Target band gap: a search through crystals that contain indium

This search covers 15 crystals that contain indium. It looks for a band gap of 0.342 eV, within 0.060 eV. Each run is a PBEsol calculation in GPAW 26.7.0 for a single candidate. The crystal structures had been relaxed with PBE before these calculations.

The candidates and their known mean atomic masses are as follows.

| candidate | mean atomic mass (u) |
|---|---|
| AlGaIn3As3N2 (Cm) | 69 |
| InB2Sb3 (P3m1) | 84 |
| MnInPt (P6_3/mmc) | 122 |
| Al2In2AsP3 (Cm) | 56 |
| AlIn3P4 (Pmm2) | 62 |
| In2AsP (R3m) | 84 |
| ScAlInN3 (Imm2) | 38 |
| Nb6InSn (Pm-3) | 99 |
| Zn4GaInO7 (P6_3/mmc) | 43 |
| ZnIn3Pt2 (R3m) | 133 |
| GaInSbP (I-4m2) | 84 |
| Be2InN2Cl (P-6m2) | 33 |
| GaIn2P3 (P3m1) | 65 |
| Sc4InN5 (C2/m) | 36 |
| AlInP2 (P-4m2) | 51 |

Earlier results for crystals that contain indium show a trend. Those with a higher mean atomic mass mostly have a smaller band gap. This guides the choice of candidates.

In2AsP is calculated first. It gives 0.000 eV. Too low. The next pick is GaIn2P3, whose mean atomic mass is lower, at 65 u. It gives 0.375 eV. Its value meets the target of 0.342 eV within the tolerance. The search stops with this crystal.